Selecting among films that contain sulfur by electron affinity

Goal: an electron affinity of 3.9 eV, within 0.1 eV, among 8 films that contain sulfur. Candidates are calculated singly with LDA in GPAW. All calculations start from structures that had been relaxed with r2SCAN. Previous calculations supply the band gap for all candidates. They are collected in the following table.

```
candidate	crystal structure	film	band gap (eV)
BPS4(100)	I-4	5.3 Å	2.3
Li3AlGa2Se3S3(010)	Cm	11.0 Å	2.0
PbSO3(010)	P2_1/m	10.6 Å	2.9
ZnS(110)	zinc blende	3.9 Å	3.0
BaAg2SnS4(010)	I222	10.7 Å	1.1
MgZn2CdS4(010)	Cm	3.9 Å	3.0
Pb4Te2SeS(010)	C2/m	8.8 Å	1.0
Mg2SeS(100)	Pmmn	3.8 Å	1.8
```

Among films that contain sulfur, a larger band gap mostly goes with a smaller electron affinity, as earlier results show. The search uses this to pick candidates.

Starting with ZnS(110), the electron affinity comes out as 3.4 eV.

Too low, so we move to a smaller band gap. For Mg2SeS(100), with 1.8 eV, the result is 3.9 eV.

That meets the tolerance. The search ends here after two runs.